### Band gap of MgZn4S5 (R3m) as a function of biaxial strain in the (0001) plane

The task is to locate the biaxial strain in the (0001) plane for which the band gap of MgZn4S5 (R3m) equals 2.182 eV, with a tolerance of 0.010 eV. All runs use PBE in the unnamed plane-wave code. Runs can be carried out at -1.5, 0, +1.5 and +3 %, and at no other settings.

For the first run, at +3 %, the value obtained is 1.879 eV. Because the opening run at the extreme end of the range already produced a value below the target, the search could move in one direction only. At 0 % the result was 2.150 eV. The direction of the last step was correct, but the target was not reached. Continuing to -1.5 % gives 2.185 eV. Since the target of 2.182 eV is met within the tolerance, the search stops here.